## Tuning the density of YAlNi (P-62m) by share of Ni replaced by Pd

We look for the share of Ni replaced by Pd that brings the density of YAlNi (P-62m) to 5.360 g/cm³, within 0.040 g/cm³, calculating each setting with r2SCAN in VASP 6.6.1. We can only run the calculations at 0, 33.3, 66.7 and 100 %.

Run one is at 33.3 %. It gives 5.658 g/cm³. Too high so far. To learn which way to move, we add a run at 66.7 %, which gives 5.915 g/cm³. This moved away from the target. We switch to the other side and run at 0 %, which gives 5.360 g/cm³. This is within the tolerance, so the search ends here.